# Which biaxial strain in the (001) plane gives PrAlSn (I4_1md) the density of states near the Fermi level we want?

The task is to find the biaxial strain in the (001) plane at which PrAlSn (I4_1md) has a density of states near the Fermi level of 2.227 states/eV per atom, within 0.002 states/eV per atom. I use PBE in VASP 6.6.1 for the calculations. I can only run the calculations at -3, -1.5, 0, +1.5 and +3 %, so the answer must be picked from these settings.

The first calculation is at 0 %. It gives 2.194 states/eV per atom. Too low, but from one point I do not know which way to move. A second run at −3 % gives 2.133 states/eV per atom. Drawing a straight line through the last two results, I expect the target near +1.6 %. I run the closest available setting, +1.5 %, and get 2.226 states/eV per atom. The result lies within the tolerance, so I am done after three runs.

I summarize the runs described so far in this table, keeping the order in which they were done.

| strain (%) | DOS within 0.2 eV of the Fermi level (states/eV per atom) |
|---|---|
| 0 | 2.194 |
| −3 | 2.133 |
| 1.5 | 2.226 |